Finding the pressure at which TiCu (P4/nmm) reaches a target mean nearest-neighbour distance

Which pressure gives TiCu (P4/nmm) a mean nearest-neighbour distance of 2.565 Å? We accept results within 0.002 Å. The calculations use MACE with MACE-MPA-0. Only a fixed set of settings can be used. These are 0, 1.5, 3, 4.5 and 6 GPa.

At 0 GPa, the first run gives 2.598 Å. With the value too high, and knowing that pressure usually brings the atoms closer together, we choose 1.5 GPa. This run gives 2.589 Å.

Fit a straight line to the last two points. It predicts the target at about 5.5 GPa. So we try 6 GPa, which gives 2.566 Å. The value matches 2.565 Å within the tolerance, and no further run is needed.